Searching films with (110) faces for a target ionisation energy

Target: an ionisation energy of 7.28 eV, within 0.10 eV. The candidates are 12 films with (110) faces. Their ionisation energy is calculated one by one with PBE+D3(BJ) in CP2K. The geometries were not relaxed in these runs. They had been relaxed with PBE before.

Earlier calculations give the band gap of each candidate. The table lists them.

| candidate | crystal structure | film | band gap (eV) |
|---|---|---|---|
| SiO2(110) | I-4 | 6.3 Å | 3.4 |
| LiZnP(110) | – | 14 Å, Li at the surface | 1.2 |
| Na6Cu2HgO6(110) | – | 7 Å, Cu at the surface | 0.3 |
| Cs2PbCl6(110) | Fm-3m | 7.7 Å | 1.8 |
| InP(110) | zinc blende | 4.2 Å | 1.9 |
| BAs(110) | zinc blende | 20.4 Å | 0.4 |
| GaAs(110) | zinc blende | 6.1 Å | 0.3 |
| SrS(110) | rock salt | 12.9 Å | 2.2 |
| Li5Zn7In2P7(110) | – | 14 Å, In at the surface | 0.8 |
| CsKSnCl6(110) | F-43m | 7.4 Å | 2.7 |
| SrCa2F6(110) | Immm | 6.5 Å | 6.5 |
| Na2HgO2(110) | – | 7 Å, Hg at the surface | 1.9 |

Among films with (110) faces, a larger band gap mostly goes with a higher ionisation energy. Earlier results show this. The choice of candidate follows from it.

The opening candidate is LiZnP(110), with a result of 4.21 eV.

This lies below the target. The search moves to a larger band gap. The candidate is SiO2(110) (3.4 eV), and it gives 8.17 eV.

A straight line through the last two results puts the target at a band gap of about 2.9 eV. Of the remaining candidates, CsKSnCl6(110) comes nearest, at 2.7 eV. It gives 7.24 eV.

It matches the target of 7.28 eV. The search stops after three runs.